Identifying a crystal with a specified volume per atom among crystals of space group C2/m

The task is to identify, among 9 crystals of space group C2/m, one with a volume per atom of 17.767 Å³ within 0.200 Å³. Calculations with optPBE-vdW in VASP 6.6.1 are carried out for one candidate at a time. The known values of mean atomic mass for the candidates are collected in the table below.

| candidate | mean atomic mass (u) |
|---|---|
| SrCa2Te3 | 91.76 |
| YAl2Cu3O6 | 35.79 |
| CoGe | 65.78 |
| Sc2InCu3O6 | 40.95 |
| ZrO2 | 41.07 |
| GeO2 | 34.88 |
| LaCO | 55.64 |
| YCO | 38.97 |
| LaInAu2O4 | 88.96 |

Within crystals of space group C2/m, earlier results suggest that the volume per atom is mostly larger where the mean atomic mass is higher. The candidates are chosen with this in mind. The first candidate is ZrO2, whose volume per atom comes out as 15.183 Å³. As the value is too low, the search moved to a higher mean atomic mass, taking CoGe (65.78 u). The outcome was 13.546 Å³. Contrary to the guiding tendency, CoGe led away from the target, which suggests that factors other than mean atomic mass play a part. Further candidates are examined below. Because the result is too low, a candidate with a higher mean atomic mass followed, namely LaInAu2O4 with 88.96 u. The calculated value is 17.728 Å³. This identifies the crystal sought, and no further candidates need to be examined.